Our aim is to tune the strain along [0001] under uniaxial stress until the maximum zone-centre phonon frequency without LO shift of Cd2SiGeO6 (R3) equals 708.20 cm⁻¹ within 0.60 cm⁻¹, with every step computed using PBEsol in the unnamed plane-wave code. The settings available for the runs are limited to 0, +0.8, +1.6 and +2.4 %.

A first calculation at +2.4 % returns 704.71 cm⁻¹. With the first setting at the end of the range giving a value that is too low, there is only one direction left in which to look. The search therefore continues with +0.8 %, which yields 712.47 cm⁻¹. From the last two points, a straight line hits the target at about +1.68 %. Running at +1.6 %, as close as the settings allow, yields 708.56 cm⁻¹. With this result inside the tolerance, the search stops, having taken three runs in total.